At which pressure does the density of Al2GaInSbAs3 (P2_1) come to 4.87 g/cm³, within 0.02 g/cm³? I answered this with calculations using PBEsol in GPAW 26.7.0. Only 0, 1.5, 3, 4.5 and 6 GPa can be used as settings.

At 0 GPa, the first calculation yields 4.76 g/cm³. The value so far is too low. Since pressure raises the density, I moved to 1.5 GPa, which gave 4.86 g/cm³. The value is within the tolerance, so the search was complete after two runs.